Biaxial strain in the (001) plane required for a target mean nearest-neighbour distance in Zr4In5Co2 (P2/m)

The task is to find the biaxial strain in the (001) plane at which the mean nearest-neighbour distance of Zr4In5Co2 (P2/m) reaches 2.691 Å, within 0.001 Å. This is determined by calculations with PET-OMAD-S in UPET. Runs are limited to -1.5, 0, +1.5 and +3 %.

The first run, at 0 %, gives 2.689 Å.

The last value is too low. Because stretching a crystal usually moves its atoms apart, the search moves to +1.5 %. The result there is 2.694 Å.

No setting satisfies the tolerance. The neighbouring settings 0 % and +1.5 % bracket the target of 2.691 Å, and of these 0 % comes closest, with 2.689 Å. Interpolating linearly between them places 2.691 Å at about +0.6 %.